Among 9 crystals of space group P-43m that contain tin, we look for one whose estimated Vickers hardness equals 5.99 GPa within 0.40 GPa. The unnamed code calculates the estimated Vickers hardness at the PBE level for one candidate at a time.

The table below lists the formation energy of each candidate from earlier calculations.

<table>
<tr><th>candidate</th><th>formation energy (eV/atom)</th></tr>
<tr><td>SiSn3C4</td><td>0.564</td></tr>
<tr><td>GeSn4C3</td><td>0.790</td></tr>
<tr><td>Ge7Sn</td><td>0.029</td></tr>
<tr><td>Si4GeSn3</td><td>0.142</td></tr>
<tr><td>Si7Sn</td><td>0.080</td></tr>
<tr><td>Ge5Sn3</td><td>0.038</td></tr>
<tr><td>Si3Ge4Sn</td><td>0.066</td></tr>
<tr><td>SnC7</td><td>1.319</td></tr>
<tr><td>SiGe4Sn3</td><td>0.058</td></tr>
</table>

For crystals of space group P-43m that contain tin, earlier results link a higher formation energy to a higher estimated Vickers hardness in most cases, and the search follows this trend.

1. The first candidate is SnC7, with an estimated Vickers hardness of 29.19 GPa.
2. Above target. Next comes Ge7Sn, with a lower formation energy (0.029 eV/atom), and the result is 5.82 GPa.

That value meets the target, which identifies this crystal and ends the search.